The question: which of 8 films that contain bromine has an ionisation energy of 6.4 eV, within 0.1 eV? The ionisation energy is calculated with LDA in VASP, one candidate at a time. Before these calculations, all structures had been relaxed with PBE. Previous calculations already give one property for each candidate. That property is the band gap. The table shows it.

| candidate | crystal structure | film | band gap (eV) |
|---|---|---|---|
| CsAlBr4(100) | Pnma | 12.6 Å | 4.1 |
| K2SiBrF5(110) | – | 12 Å, Br at the surface | 1.4 |
| NaAgBrCl(11-20) | R3m | 8.3 Å | 2.2 |
| Sr2Ca3Br10(001) | – | 11 Å, Sr at the surface | 3.9 |
| BiSb2I2Br(100) | P2_1 | 8.7 Å | 1.1 |
| CaBr2(001) | – | 11 Å, Ca at the surface | 4.0 |
| CdBiS2Br(100) | C2/m | 13.2 Å | 0.7 |
| Rb2SnBr6(111) | Fm-3m | 6.4 Å | 1.6 |

The trend holds within films that contain bromine. Earlier results link a larger band gap to a higher ionisation energy in most cases. So the band gap guides the choice. The first candidate is CdBiS2Br(100). Its ionisation energy comes out as 5.3 eV. Below the target, so we move to a larger band gap. NaAgBrCl(11-20) (2.2 eV) yields 6.0 eV. The last result is too low. So the next candidate has a larger band gap: CaBr2(001), at 4.0 eV. It gives 6.6 eV. We are above the target. We pick a crystal with a smaller band gap. That is Sr2Ca3Br10(001), with 3.9 eV, and it gives 6.2 eV. The search ends here without a match. From the results so far and the rule that guided the search, the wanted crystal should have a band gap between 3.9 eV and 4.0 eV. None of the untried candidates has a band gap in that range. The closest result was that of CaBr2(001), at 6.6 eV.